Calculations with SevenNet-0+D3(BJ) in SevenNet 0.13.0 are used to determine the biaxial strain in the (001) plane at which the density of Zn5HgSe2S4 (Cm) equals 5.204 g/cm³, within 0.005 g/cm³. The settings at which a calculation may be performed are restricted to 0, +0.5, +1 and +1.5 %.

A starting value of 5.238 g/cm³ is obtained at 0 %.

It is known that stretching a crystal usually lowers its density. With the current value too high, the setting is therefore moved to +0.5 %, and 5.207 g/cm³ is obtained. The result agrees with the target within the tolerance, so the search is stopped after two runs.